**Finding the biaxial strain in the (001) plane that gives TiO2 (I4_1/amd) its wanted minimum direct gap**

The aim is to find the biaxial strain in the (001) plane at which TiO2 (I4_1/amd) attains a minimum direct gap of 4.51 eV, to within 0.01 eV. Calculations with B3LYP in Quantum ESPRESSO provide the answer. Before these calculations, the crystal structures had been relaxed with PBEsol. Only the settings -2, -1, 0, +1 and +2 % enter the calculations, so the answer must come from among them.

At 0 %, the first calculation yields 4.33 eV.

We need a second point to find the direction, as the result is too low. At +2 %, the calculation yields 4.21 eV.

A straight line through the last two runs reaches the target at about -3.0 %. The nearest available setting is -2 %, and it gives 4.51 eV.

This meets the target of 4.51 eV within the tolerance, so no further runs are needed.

All of these runs appear in the following table, in the order in which they were carried out.

| strain (%) | minimum direct gap (eV) |
|---|---|
| 0 | 4.33 |
| 2 | 4.21 |
| -2 | 4.51 |